Among 9 crystals that contain barium, one with a Young's modulus of 85.31 GPa, within 7.00 GPa, is sought. The Young's modulus is calculated for one candidate at a time at the PBEsol level with GPAW. The following table lists the candidates together with their volume per atom, taken from earlier calculations.

```
candidate                  volume per atom (Å³)
BaSrHfTiO6 (I-4)                         13.146
Ba3PbO (Pm-3m)                           32.149
BaSnP2O8 (P-3m1)                         14.762
Ba4Se3O (Pm-3m)                          32.663
BaPbH6 (R-3m)                            13.066
BaPd2 (cubic Laves)                      20.838
BaGeO3 (cubic perovskite)                12.054
Ba2TiPbO6 (P4mm)                         14.263
BaSrZnTeO6 (F-43m)                       12.926
```

In previous results for crystals that contain barium, the volume per atom and the Young's modulus tend to move in opposite directions, so a larger volume per atom is taken to indicate a lower Young's modulus when candidates are selected.

BaSrZnTeO6 is calculated first and gives 174.59 GPa. The result lies above the target, and the next candidate is therefore BaPd2, whose volume per atom is larger at 20.838 Å³. A value of 86.03 GPa is obtained. This result is within the tolerance, so this crystal was identified as the one sought.